**Pressure and the lattice parameter a of Ge3SnSe3S (Pm)**

This section determines, by LDA calculations in SIESTA 5.4.2, the pressure for which the lattice parameter a of Ge3SnSe3S (Pm) is 4.1066 Å, within 0.0090 Å. Runs are restricted to the settings 0, 1, 2 and 4 GPa.

A first calculation at 0 GPa gives a value of 4.2747 Å. At this stage the result was too high. It is known that pressure usually shortens the lattice parameters. Accordingly, the search moved to 1 GPa, where the calculated value was 4.2218 Å.

A straight line through the last two runs reaches the target at about 3.2 GPa. The nearest available setting, 4 GPa, gives 4.1015 Å. As this is within the tolerance of the target value, no further runs were made. The search required three runs.